Goal: a formation energy of -0.3755 eV/atom, within 0.0300 eV/atom, among 10 crystals that contain gallium. Method: SCAN in VASP 6.6.1, applied to one candidate after another.

The following table lists the volume per atom of the candidates. All values come from earlier calculations.

| candidate | volume per atom (Å³) |
|---|---|
| Ga5Sb2P3 (R3m) | 23.475 |
| Ga4As3P (P-43m) | 22.041 |
| AlGa2SbAs2 (P3m1) | 24.935 |
| GaB2PN2 (P3m1) | 9.720 |
| LuGaO3 (R3m) | 12.578 |
| GaInSbP (P3m1) | 26.940 |
| GaInHgTe4 (I-4) | 33.378 |
| Al2GaInN4 (Pm) | 11.838 |
| Ga3InP4 (P-4m2) | 21.467 |
| AlGaIn2N4 (I-4) | 12.981 |

Earlier results on crystals that contain gallium help here. Where the volume per atom is larger, the formation energy is mostly higher. The next candidate is chosen on this basis.

1. We start with GaB2PN2. The result is -0.4713 eV/atom.
2. We are below the target. We pick a crystal with a larger volume per atom. That is Al2GaInN4, with 11.838 Å³, and it gives -0.9626 eV/atom.
3. The result for Al2GaInN4 moved away from the target, against the rule of thumb. So the volume per atom is not all that counts. The search continues. We are below the target. We pick a crystal with a larger volume per atom. That is Ga3InP4, with 21.467 Å³, and it gives -0.4065 eV/atom.
4. The linear estimate from the last two results is a volume per atom of about 22.004 Å³. Among the remaining candidates, Ga4As3P is nearest, with 22.041 Å³. The result is -0.3925 eV/atom.

That crystal meets the target of -0.3755 eV/atom. The search ends after four runs.